## Target density for TbN (rock salt) and the strain along [111] under uniaxial stress that gets there

This search looks for the strain along [111] under uniaxial stress giving TbN (rock salt) a density of 9.67 g/cm³, with a tolerance of 0.01 g/cm³. Each run is a PBE calculation in VASP 6.6.1. Only -1.6, -0.8, 0, +0.8 and +1.6 % are on offer as run settings.

We begin at 0 %, which gives 9.71 g/cm³. Because stretching a crystal usually lowers its density, and the current value is too high, +0.8 % is the setting to try next. It gives 9.67 g/cm³. Inside the tolerance, so no further runs are needed. Two runs in all.